**Reaching a target volume per atom in Re (hcp) by varying the uniaxial strain along x**

At which uniaxial strain along x does the volume per atom of Re (hcp) come to 15.17 Å³, within 0.03 Å³? This is determined here by calculations with PBE, carried out in the unnamed code. Runs can be performed at -2.5, -2, -1, -0.5, 0, +1, +1.5, +2, +2.5 and +3 %, and at no settings in between.

We start at +3 %, where the calculation yields 15.41 Å³. At this point the result is too high. It is known that stretching a crystal usually gives it more volume. This points the search toward +2 %, where the value is 15.26 Å³.

A linear estimate from the last two results places the target near +1.40 %, so the next run is at +1.5 %, the closest available setting. It yields 15.18 Å³. This meets the target of 15.17 Å³ within the tolerance, so the search stops after three runs.